# GaSe (P6_3/mmc): volume per atom controlled by biaxial strain in the (0001) plane

At which biaxial strain in the (0001) plane does GaSe (P6_3/mmc) attain a volume per atom of 24.5 Å³, to within 0.1 Å³? This was determined from PBE+D3(BJ) calculations performed with VASP. Calculations are available only at the following settings: -2.4, -1.2, 0, +1.2 and +2.4 %.

The search started at -1.2 % with a result of 24.1 Å³. Because stretching a crystal usually gives it more volume, a value that is too low indicates on which side the target lies. The next run was therefore made at 0 % and yielded 24.5 Å³. The result is within the tolerance, so no further runs were required.